## Finding the share of Te replaced by Se that gives MoTe2 (single layer) a target lattice parameter a

We ask at which share of Te replaced by Se the lattice parameter a of MoTe2 (single layer) reaches 3.30 Å, within 0.01 Å. We answer this with PBEsol calculations in VASP. Calculations are available only at 0, 16.7, 66.7, 83.3 and 100 %.

The first run, at 0 %, gives 3.49 Å. At the edge of the available range, the first setting gives a value above the target. The search is thus restricted to one side. Setting 16.7 % is tried next and yields 3.45 Å. We draw a straight line through the last two results. It reaches the target at about 79 %. At 83.3 %, the nearest option, we obtain 3.30 Å. This is within the tolerance, so no further run is needed.